### Search for a target minimum direct gap among crystals of space group R32

Question: which of the 14 crystals of space group R32 has a minimum direct gap of 5.68 eV, within 0.20 eV? I calculate the minimum direct gap with HSE06@PBE in GPAW, one candidate at a time. Structure relaxation was done earlier, with PBE. The mean atomic mass of each candidate, known before the search:

```
candidate   mean atomic mass (u)
SrSnBi2O6                   72.0
Sr2SiCO6                    31.1
HfCdO3                      67.8
RbBe2BO3F2                  22.3
LaIn2BO6                    47.5
SnO2                        50.2
Mg2SiCO6                    18.5
LaAl2BO6                    30.0
AlGaO3                      28.9
Ca2SiCO6                    21.6
Ga3InB4O12                  28.0
KBe2BO3F2                   17.1
MgSiO3                      20.1
SnPbO3                      74.8
```

Among crystals of space group R32, a higher mean atomic mass has mostly gone with a smaller minimum direct gap in earlier results, so I let the mean atomic mass guide my choice.

The first crystal I calculate is KBe2BO3F2, with a minimum direct gap of 7.78 eV.

Since the value is too high, I pick Sr2SiCO6, whose mean atomic mass is higher at 31.1 u. Result: 5.24 eV.

Taking the last two results as a straight line, the target lies at a mean atomic mass near 28.7 u, so I calculate AlGaO3 (28.9 u) next: 5.58 eV.

This is the crystal I was looking for, and the search ends after three runs.